Search over strain along [001] under uniaxial stress for a wanted transverse strain of Ge3SnO8 (P2)

The transverse strain of Ge3SnO8 (P2) is to reach -0.600 % within 0.060 %. The strain along [001] under uniaxial stress needed is found by calculations with PBEsol in VASP 6.6.1. Only the settings -2, -1, +1 and +2 % are available for runs.

Starting at +1 %, the result is -0.303 %. Current value: too high. Because a crystal that is stretched in one direction usually shrinks across it, the search moves to +2 % and obtains -0.594 %. That matches -0.600 % within tolerance, and the search stops here, after two runs.